## A search among crystals of space group P2/m that contain oxygen for a given volume per atom

Which of 10 crystals of space group P2/m that contain oxygen has a volume per atom of 12.063 Å³, to within 0.200 Å³? To answer this, candidates are calculated one after another with PBE, using the unnamed plane-wave code. For all candidates the mean atomic mass is available in advance. The values are as follows.

```
candidate   mean atomic mass (u)
ZrGe3O8                    36.43
Ca3Cu2HgO6                 45.33
TiSi3O8                    21.68
NbW3O8                     64.37
Ta3RhO8                    64.48
SiGe3O8                    31.16
AlAuSb4O12                 50.17
Ca3ZnCu2O6                 34.06
BaSrZrHfO6                 59.07
Li4MnCo3O8                 24.22
```

Within crystals of space group P2/m that contain oxygen, earlier results suggest that the volume per atom is mostly larger where the mean atomic mass is higher. The candidates are chosen with this in mind. The first candidate is NbW3O8, whose volume per atom comes out as 11.429 Å³. The last result is too low, so a crystal with a higher mean atomic mass was taken next: Ta3RhO8, with a mean atomic mass of 64.48 u. It gave 12.011 Å³. This crystal is therefore the one sought, and the search is concluded after two runs.